For Cs2PbSe3 (C2/m), I need the pressure that brings the minimum direct gap to 0.814 eV, within 0.030 eV. The runs use HSE06@PBE in GPAW. The structures were relaxed beforehand with PBEsol. I can only run the calculation at 0, 1.5, 3 and 6 GPa.

I begin with 0 GPa and get 1.701 eV. I started at one end of the available settings and the value was too high. Every remaining setting lies on one side. With 3 GPa the value is 0.881 eV. The last step went the right way, only not far enough. At 6 GPa the result is 0.733 eV. There is no setting to report. The target sits between the results for the adjacent settings 3 GPa and 6 GPa, and neither is close enough. Of the two, 3 GPa is closer (0.881 eV). On a straight line between them, 0.814 eV corresponds to about 4.4 GPa.

The runs described above, in the order they were made:

```
pressure (GPa)  minimum direct gap (eV)
0                                 1.701
3                                 0.881
6                                 0.733
```